### Selecting one of the crystals of space group R3c by its formation energy

The problem is to find which of 8 crystals of space group R3c has a formation energy of -2.960 eV/atom, within 0.070 eV/atom. The formation energy is calculated with r2SCAN+rVV10 in the unnamed code, for one candidate at a time. For each candidate, the mean nearest-neighbour distance has already been calculated. The table gives these values.

| candidate | mean nearest-neighbour distance (Å) |
|---|---|
| MgSiO3 | 1.8015 |
| GaBiO3 | 1.9998 |
| MgHfO3 | 2.0297 |
| ScAlO3 | 1.9063 |
| AlInS3 | 2.4183 |
| LiTaO3 | 1.9320 |
| MgTiO3 | 1.8872 |
| MgPbO3 | 2.0631 |

For crystals of space group R3c, earlier results indicate that the formation energy is mostly higher where the mean nearest-neighbour distance is larger. The choice of candidate is guided accordingly.

Starting with GaBiO3, we obtain -1.728 eV/atom. As the result is too high, we proceed to MgSiO3, whose mean nearest-neighbour distance of 1.8015 Å is smaller. The calculation gives -2.921 eV/atom. The value is within the tolerance of the target, and this crystal is the one sought.